Finding the biaxial strain in the (001) plane that gives Cu2O (Pn-3m) a wanted minimum direct gap

The task: find the biaxial strain in the (001) plane at which Cu2O (Pn-3m) has a minimum direct gap of 0.478 eV, to within 0.006 eV. Each run is a PBE calculation in FLEUR MaX-R8.1. The structures used here come from an earlier relaxation with PBEsol, a different method. Keep in mind that runs can be done at 0, +0.8, +1.6 and +2.4 % and nowhere in between.

We start at 0 % and get 0.553 eV. The first result, taken at an end of the range, was too high. That leaves settings on one side only, so we go on with +1.6 %, which yields 0.475 eV. That is close enough to 0.478 eV, so we stop.